I tried to identify which of 13 crystals of space group R3 that contain oxygen has an elastic constant C44 matching 72.51 GPa within 3.00 GPa. For this I ran PET-OMat-S calculations in UPET 0.3.1, one candidate at a time. Earlier calculations give the volume per atom for every candidate. I list them below.

\begin{tabular}{lr}
\hline
candidate & volume per atom (Å³) \\
\hline
ScTiBi2O6 & 13.28 \\
Li2HfWO6 & 10.98 \\
NaLiHfWO6 & 11.85 \\
LaRuBi2O6 & 15.38 \\
YAl3O6 & 9.89 \\
Ti2FeRuO6 & 10.61 \\
Ti2MnPbO6 & 12.10 \\
VMn2AlO6 & 10.27 \\
BaHfMn2O6 & 12.96 \\
SrScMnFeO6 & 11.46 \\
SrMnFeAsO6 & 12.26 \\
LaSc2FeO6 & 12.70 \\
LaAlBi2O6 & 14.76 \\
\hline
\end{tabular}

Earlier results for crystals of space group R3 that contain oxygen show that those with a larger volume per atom mostly have a lower elastic constant C44. I used this to guide my choice.

The first candidate I calculated was SrMnFeAsO6, and its elastic constant C44 came out as 59.15 GPa. To bring the result up, I went to SrScMnFeO6, which has a smaller volume per atom (11.46 Å³). Its result was 72.45 GPa. So this is the crystal I was searching for, and I stopped at this point.